Tuning the band gap of BeF2 (P6_222) through the share of Be replaced by Zn

For BeF2 (P6_222), the goal is a band gap of 8.19 eV within 0.30 eV, and GLLB-SC calculations in GPAW are used to find the share of Be replaced by Zn that achieves it. Before these calculations, the structures had been relaxed with r2SCAN. Because the runs could be performed only at 0, 33.3, 66.7 and 100 %, the search for the wanted value is restricted to these settings.

A first calculation at 33.3 % gives 10.87 eV. This is too high, and a single run does not show which way to go, so a second run is made at 66.7 %. It gives 9.41 eV. Following a linear estimate of about 95 % from the last two runs, we take the closest available setting, 100 %, which gives 8.30 eV. This lies within the tolerance, so the search ends here.